The question is which pressure gives LiBiO3 (R-3c) a lattice parameter c of 13.930 Å, allowing 0.020 Å. It is settled by revTPSS calculations in VASP 6.6.1. Runs exist for 0, 2.5, 5 and 7.5 GPa only.

At 0 GPa, the starting point, the result is 14.301 Å. It is known that pressure usually shortens the lattice parameters. With the current value too high, the next run uses 5 GPa and yields 14.051 Å.

The last two runs, joined by a straight line, point to roughly 7.4 GPa. 7.5 GPa is the closest setting available and yields 13.932 Å. The search is complete after three runs, since the result lies within the tolerance.

For reference, the runs appear here in the order in which they were made.

```
pressure (GPa)	c (Å)
0	14.301
5	14.051
7.5	13.932
```